The goal is a lattice parameter c of 6.4581 Å for AlCuPt (Imma), within 0.0070 Å. We change the pressure and calculate the lattice parameter c with PBEsol, using VASP 6.6.1. The available settings are 0, 2.5, 5 and 10 GPa. No other values can be used.

At 0 GPa, the first run gives 6.5187 Å.

The value so far is too high. Since pressure usually shortens the lattice parameters, we move to 5 GPa. It gives 6.4784 Å.

Right direction, too small a step. We continue to 10 GPa. The result is 6.4414 Å.

No setting meets the tolerance. The neighbouring settings 5 GPa and 10 GPa give results on either side of 6.4581 Å. The better of the two is 10 GPa, at 6.4414 Å. Linear interpolation puts the target near 7.7 GPa.